This search determines the share of Si replaced by Sn that brings the volume per atom of Si3GeO8 (Pmmm) to 12.0 Å³, within 0.2 Å³. Calculations use SevenNet-0 and are performed in SevenNet 0.13.0. Runs are available only at the following settings: 0, 33.3, 66.7 and 100 %.

At 33.3 %, the calculated value is 9.6 Å³. Since the value falls short of the target and a single point gives no slope, a run at 66.7 % follows. Result: 10.7 Å³. The change was in the right direction but too small. Continuing to 100 % gives 11.9 Å³. This meets the target: at 100 % the value is 11.9 Å³. The search used three runs.